Setting the minimum direct gap of SiGeSn2 (P-4m2) by pressure

For SiGeSn2 (P-4m2), which pressure gives a minimum direct gap of 0.465 eV within 0.020 eV? Calculations with r2SCAN+SOC in VASP answer this. Results can be obtained only for 0, 1.5, 3, 4.5 and 6 GPa.

The first run is at 0 GPa. It gives 0.173 eV.

The first run used a setting at the end of the range. Its result was too low. Only settings on one side remain. The next run uses 1.5 GPa. It gives 0.344 eV.

A straight line through the last two runs reaches the target at about 2.6 GPa. The nearest available setting is 3 GPa. It gives 0.469 eV.

That meets the target of 0.465 eV within the tolerance. No further runs are needed.